For Cs4SnS4 (P-43m), the biaxial strain in the (001) plane is varied until the density reaches 3.73 g/cm³, within 0.01 g/cm³. Each value comes from PBEsol in SIESTA. Only the settings 0, +1.2, +2.4 and +3.6 % are available for runs.

The first run, at 0 %, gives 3.86 g/cm³. The value so far is too high. Since stretching a crystal usually lowers its density, the next setting is +2.4 %, which gives 3.73 g/cm³. That is close enough to the target of 3.73 g/cm³, and no further runs are needed.